A substitution energy of 4.162 eV is wanted, within 0.100 eV. The candidates are 14 bismuth-doped crystals. Each is calculated in turn, with r2SCAN in GPAW 26.7.0.

The distance to the site's neighbours of each candidate is known from earlier calculations. The values are listed below.

<table>
<tr><th>candidate</th><th>crystal structure</th><th>defect</th><th>mean distance to neighbours (Å)</th></tr>
<tr><td>Li2Cu2TeSe</td><td>P4mm</td><td>Bi-doped, cell of 24 atoms</td><td>2.7952</td></tr>
<tr><td>Si5C3</td><td>Pm</td><td>Bi-doped, cell of 32 atoms</td><td>2.2408</td></tr>
<tr><td>Si7Ge</td><td>Pm</td><td>Bi-doped, cell of 32 atoms</td><td>2.6532</td></tr>
<tr><td>YAl2Ge2</td><td>P-3m1</td><td>Bi-doped, cell of 30 atoms</td><td>2.7892</td></tr>
<tr><td>SnC</td><td>zinc blende</td><td>Bi-doped, cell of 32 atoms</td><td>2.3457</td></tr>
<tr><td>Si5Sn</td><td>P3m1</td><td>Bi-doped, cell of 24 atoms</td><td>2.6441</td></tr>
<tr><td>Si4GeC</td><td>P3m1</td><td>Bi-doped, cell of 24 atoms</td><td>2.3133</td></tr>
<tr><td>SnSiO4</td><td>P-42_1m</td><td>Bi-doped, cell of 24 atoms</td><td>2.1565</td></tr>
<tr><td>VSiC2</td><td>P3m1</td><td>Bi-doped, cell of 48 atoms</td><td>2.3064</td></tr>
<tr><td>Ga3CuAs2Te2</td><td>P-4m2</td><td>Bi-doped, cell of 32 atoms</td><td>2.6634</td></tr>
<tr><td>Si4SnC5</td><td>P3m1</td><td>Bi-doped, cell of 40 atoms</td><td>2.2370</td></tr>
<tr><td>HfSnS4</td><td>Imma</td><td>Bi-doped, cell of 24 atoms</td><td>2.7209</td></tr>
<tr><td>Na2CdPb</td><td>F-43m</td><td>Bi-doped, cell of 32 atoms</td><td>3.3503</td></tr>
<tr><td>SiGe2</td><td>I-4m2</td><td>Bi-doped, cell of 30 atoms</td><td>2.7033</td></tr>
</table>

The choice is guided by earlier results for bismuth-doped crystals. In these, a larger distance to the site's neighbours mostly went with a lower substitution energy.

For Bi-doped VSiC2, taken first, a substitution energy of 3.996 eV is found. The result is too low. A smaller distance to the site's neighbours is therefore sought. Bi-doped Si5C3 is chosen (2.2408 Å), and it gives 4.135 eV. The crystal sought has therefore been found.